**Searching crystals that contain selenium for a given density**

Here's a search through 15 crystals that contain selenium for a density of 6.6 g/cm³ (tolerance 0.2 g/cm³). Each density is an r2SCAN calculation in GPAW, done one candidate at a time.

For each candidate, the mean atomic mass is already available:

| candidate | structure | mean atomic mass (u) |
|---|---|---|
| MgPbTeSe | R3m | 110 |
| Pt2SeS | P4/mmm | 125 |
| KPH2SeO3 | Cm | 25 |
| AlAuSe2 | R3m | 95 |
| InAgSe2 | R-3m | 95 |
| ZnBeSe2 | R3m | 58 |
| ScTlSe2 | R-3m | 102 |
| LiGaSe2 | Pna2_1 | 59 |
| Sc2CdSe4 | P-42m | 74 |
| MgSn2Pb3Se6 | P3m1 | 113 |
| Na6ZnSe4 | P6_3mc | 47 |
| Zn4Te3Se | R3m | 90 |
| Na2Li2SeS | R3m | 28 |
| Zn3SeS2 | P6_3mc | 57 |
| La2TiAlSe6 | Fm-3m | 83 |

What helps here is that, in earlier results for crystals that contain selenium, a higher mean atomic mass has mostly come with a higher density. So the mean atomic mass can guide which one to check.

Na6ZnSe4 comes first, at 3.2 g/cm³. That's below the target. Next is Zn4Te3Se, whose mean atomic mass is higher at 90 u, and it gives 5.6 g/cm³. From the last two results, a linear estimate gives a mean atomic mass of about 108 u. Of the remaining crystals, MgPbTeSe is nearest with 110 u. Its result is 6.6 g/cm³. This crystal fits 6.6 g/cm³, which means the search is over after three runs.